Finding the strain along [010] under uniaxial stress that gives SiGe2SnO8 (Pmmm) the wanted mean nearest-neighbour distance

At which strain along [010] under uniaxial stress does the mean nearest-neighbour distance of SiGe2SnO8 (Pmmm) reach 1.883 Å, within 0.001 Å? I ran PBE calculations in VASP 6.6.1 to find out. Calculations were possible at -2, -1, 0, +1 and +2 %, and at no other settings.

At 0 % the result is 1.879 Å.

The value so far is too low. Since stretching a crystal usually moves its atoms apart, the next run goes to +1 %, which gives 1.883 Å. Good enough. The search ends here, after two runs in total.